A maximum zone-centre phonon frequency without LO shift of 234.6 cm⁻¹, within 30.0 cm⁻¹, is sought among 8 crystals that contain tin. For this purpose, the candidates are calculated individually with VASP 6.6.1 at the LDA level.

For each candidate, the volume per atom has been obtained in earlier calculations. These values are collected in the table below.

| candidate | volume per atom (Å³) |
|---|---|
| Li2MoSnO6 (R-3) | 10.192 |
| SrHf2SnO6 (Amm2) | 13.580 |
| SnTe2 (Fd-3m) | 29.683 |
| TiCo2Sn (Heusler) | 13.102 |
| BeSnAs2 (R3m) | 21.616 |
| SnSe2 (CdI2 type) | 24.685 |
| Ca2TiSnO6 (P4/mmm) | 11.879 |
| BaSn2Bi2 (P-3m1) | 34.813 |

For crystals that contain tin, a larger volume per atom has been found in earlier results to go mostly with a lower maximum zone-centre phonon frequency without LO shift, and the selection was guided accordingly.

The search is started with Li2MoSnO6, which gives 849.2 cm⁻¹. As the value exceeds the target, a candidate with a larger volume per atom is chosen, namely SnSe2 (24.685 Å³), which yields 241.0 cm⁻¹. This crystal is thus the one sought, and no further candidates were calculated. In total, two runs were made.